**Finding the pressure at which Zn3Sb2 (Pn-3m) reaches a target mean nearest-neighbour distance**

The task is set for Zn3Sb2 (Pn-3m). At which pressure does its mean nearest-neighbour distance come to 2.66 Å, within 0.01 Å? Calculations with PBEsol in VASP are used to answer this. The runs are limited to 0, 1.5, 3 and 4.5 GPa.

The starting point is 4.5 GPa. There, 2.64 Å is found. The present value is too low. The side to search is set by a known relation: pressure usually brings the atoms closer together. Accordingly 1.5 GPa is used. It yields 2.68 Å. A straight line through the last two runs reaches the target at about 3.0 GPa. The nearest available setting is 3 GPa. It gives 2.66 Å. The result is close enough to 2.66 Å, and the search is complete.

All runs described above are listed below in the order in which they were made.

| pressure (GPa) | mean nearest-neighbour distance (Å) |
|---|---|
| 4.5 | 2.64 |
| 1.5 | 2.68 |
| 3 | 2.66 |